Screening crystals of three elements by density

This part records a search among 11 crystals of three elements for a density of 8.4 g/cm³, within 0.2 g/cm³. Each candidate was calculated on its own with PBE in VASP. The mean atomic mass of each candidate was already known. I list it below.

| candidate | structure | mean atomic mass (u) |
|---|---|---|
| HfTi6C7 | R-3m | 39 |
| Al6CoIr5 | Cmmm | 98 |
| NbV3C4 | Cmmm | 37 |
| ScNbFe4 | P-6m2 | 60 |
| In2SbN | P3m1 | 91 |
| SmAuSi | P4/nmm | 125 |
| Fe3RhN | Pm-3m | 57 |
| SrMg2Al2 | Cm | 38 |
| Mg2GeSe3 | P-3m1 | 60 |
| InPdSn | P3m1 | 113 |
| CuAg2Sb | Pmm2 | 100 |

I chose candidates using a trend from earlier results for crystals of three elements. Within this group, a higher mean atomic mass is mostly accompanied by a higher density.

1. The first candidate was Mg2GeSe3. Its density came out as 4.6 g/cm³.
2. Too low. I picked InPdSn next, with a higher mean atomic mass of 113 u, and obtained 8.5 g/cm³.

Since this result is within the tolerance, I stopped here. This is the crystal the search was for.